The task is to find, among 13 crystals of space group I4mm that contain copper, one with a density of 5.4 g/cm³, give or take 0.2 g/cm³. Each candidate is calculated in turn with PBEsol in GPAW.

For every candidate, the mean atomic mass is already known:

```
candidate,mean atomic mass (u)
BaCuSnO4,55
LaYCuS4,60
SrCuSnO4,48
Cu2AuPdSn2,111
AlCuSn,70
CaCuSnO4,41
InCu2Au2Sn,126
TiAlCu,46
CoNiCu,60
YCu2SiGe,63
CaZrCuO4,37
Cu8Si3Ge,55
Sr4Cu4Se2SOF4,55
```

Past calculations on crystals of space group I4mm that contain copper point to a trend. A higher mean atomic mass mostly comes with a higher density. This guides the choice of candidates.

We start with CaCuSnO4. The calculation gives 5.8 g/cm³. That is too high, so the next candidate should have a lower mean atomic mass. The choice is CaZrCuO4, whose mean atomic mass is 37 u. It gives 5.4 g/cm³. This crystal is the one the search was looking for.